## Matching a target formation energy across crystals that contain tin

Among 10 crystals that contain tin, we look for one with a formation energy of -2.8555 eV/atom within 0.1000 eV/atom. MACE-MPA-0 calculations in MACE handle one candidate after the other. Each candidate already has a volume per atom from earlier calculations. The table collects these values.

\begin{tabular}{lrr}
\hline
candidate & structure & volume per atom (Å³) \\
\hline
Sr3Zr2SnO9 & P4/mmm & 14.48 \\
CoRuSn4 & P4/mmm & 20.49 \\
Ag2PdSn & F-43m & 18.26 \\
Ge5Sn4Pb & R3m & 29.86 \\
Si4Ge7Sn3 & R3m & 24.76 \\
BaSrZrSnO6 & P4\_2/m & 14.55 \\
Ge3Sn & I-42d & 21.57 \\
CeSnO4 & P4/mmm & 12.59 \\
In3Au2PdSn6 & Cm & 26.42 \\
MnAg2Sn & Heusler & 18.76 \\
\hline
\end{tabular}

Earlier results for crystals that contain tin show that those with a larger volume per atom mostly have a higher formation energy. This guides the choice among the candidates.

We start with Ag2PdSn, whose formation energy comes out as -0.1824 eV/atom.

Since the value is too high, we move to a smaller volume per atom and calculate Sr3Zr2SnO9 (14.48 Å³), which yields -3.0135 eV/atom.

A linear estimate from the last two results places the target near a volume per atom of 14.69 Å³. The closest remaining candidate is BaSrZrSnO6, at 14.55 Å³, which yields -2.8797 eV/atom.

This is the crystal the search looks for, so the search stops.